For K4HgP2 (R-3m), we look for the biaxial strain in the (0001) plane that brings the volume per atom to 36.57 Å³, allowing a deviation of 0.07 Å³, and we do so by running AM05 calculations in SIESTA 5.4.2. We should keep in mind that runs are possible only at 0, +0.8, +1.6 and +2.4 %.

The search opens with a run at 0 %, which gives 35.14 Å³. So far the result is too low. Physics tells us that stretching a crystal usually gives it more volume, and following that hint we move to +1.6 %, where the value comes out at 36.06 Å³. Fitting a straight line to the last two points, we expect the target at about +2.49 %, so the next run is at +2.4 %, the nearest available setting. It yields 36.54 Å³. Since this is within the tolerance of the target, the search ends at this point.

It is helpful to see the whole sequence at once, so the table below gives each run described above in the order in which it was carried out.

| strain (%) | volume per atom (Å³) |
|---|---|
| 0 | 35.14 |
| 1.6 | 36.06 |
| 2.4 | 36.54 |